To find which of 13 films with (10-10) faces has an ionisation energy of 6.7 eV within 0.2 eV, I calculated the candidates one by one with r2SCAN in VASP. I took the geometries from a prior relaxation with PBEsol. From earlier calculations, I have the following values of band gap for the candidates.

```
candidate         crystal structure                    film  band gap (eV)
In3Sb2P(10-10)                    –  12 Å, P at the surface           0.69
Al2BN3(10-10)                     –   8 Å, B at the surface           3.73
K2Sn2SbAs(10-10)                  –  7 Å, Sb at the surface           0.45
LuF3(10-10)                   P-3m1                  16.5 Å           7.94
SiGe5C6(10-10)                 P31m                  14.3 Å           0.38
SnO2(10-10)                  P3_121                  10.6 Å           1.75
Pb4SeS3(10-10)                 R-3m                   3.6 Å           0.95
Li3LaBi2(10-10)               P-3m1                  16.2 Å           0.32
Sc2InN3(10-10)                P-3m1                   8.4 Å           0.37
InN(10-10)                 wurtzite                   9.2 Å           0.49
LiSbTe2(10-10)                P-3m1                   7.4 Å           1.16
LiAgCl2(10-10)                 R-3m                   6.5 Å           1.75
Ga3As2P(10-10)               P6_3mc                  10.2 Å           1.27
```

In earlier results for films with (10-10) faces, the ones whose band gap is larger mostly have an ionisation energy that is higher. This trend, which I apply only within films with (10-10) faces, guided the choice.

Starting with LuF3(10-10), I obtain 9.5 eV. Because this is too high, I picked Al2BN3(10-10) next, with a smaller band gap (3.73 eV). The calculation yields 6.7 eV. This crystal is therefore the one I was looking for.